**Finding the thickness of a film with (10-11) faces that gives Ni (hcp) a chosen mean nearest-neighbour distance**

The question is which thickness of a film with (10-11) faces brings the mean nearest-neighbour distance of Ni (hcp) to 2.4515 Å, within 0.0005 Å. Runs with EAM in LAMMPS 22 Jul 2025 are used to find it. The calculations are available only at the following settings: 3.7, 5.6, 7.5 and 9.4 Å.

At 5.6 Å, the result is 2.4496 Å. The result lies below the target. To find the direction, a second run follows at 9.4 Å, giving 2.4548 Å. The runs at 5.6 Å and 9.4 Å enclose the target. The intermediate setting 7.5 Å gives 2.4514 Å. With this result, the target of 2.4515 Å is met within the tolerance. The search is complete.